# Crystals of three elements: selection by effective hole mass

The effective hole mass of 12 crystals of three elements is calculated one by one with PBE (unnamed code) until one reaches 1.041 mₑ within 0.100 mₑ. From earlier calculations, minimum direct gap is already available for each candidate:

| candidate | structure | minimum direct gap (eV) |
|---|---|---|
| Be3HgO4 | Amm2 | 1.24 |
| Mg3CdO4 | P3m1 | 1.25 |
| ZrHfO4 | P4/mmm | 3.36 |
| MgZnSe2 | R3m | 1.55 |
| ZnSiP2 | I-42d | 1.36 |
| Si2SnC3 | Cm | 1.34 |
| V2Tl4O7 | P-3m1 | 2.62 |
| TaAgS3 | R3c | 1.05 |
| ZnCd2Te3 | Imm2 | 0.67 |
| NaGaF4 | I-4m2 | 4.65 |
| CdPb2F6 | I4/mmm | 4.10 |
| MgWO4 | I4_1/amd | 4.51 |

For crystals of three elements, earlier results give a trend: where the minimum direct gap is larger, the effective hole mass is mostly larger. The choice of candidates follows this.

1. Run 1, ZnSiP2: effective hole mass 0.267 mₑ.
2. This is too low, so the next candidate has a larger minimum direct gap: V2Tl4O7, with 2.62 eV. It gives 0.708 mₑ.
3. Linear estimate puts the minimum direct gap at about 3.57 eV, so ZrHfO4 (3.36 eV) is next. It gives 0.715 mₑ.
4. Below target, so larger minimum direct gap next: CdPb2F6, minimum direct gap 4.10 eV, gives 1.098 mₑ.

This crystal fits. No further candidates checked.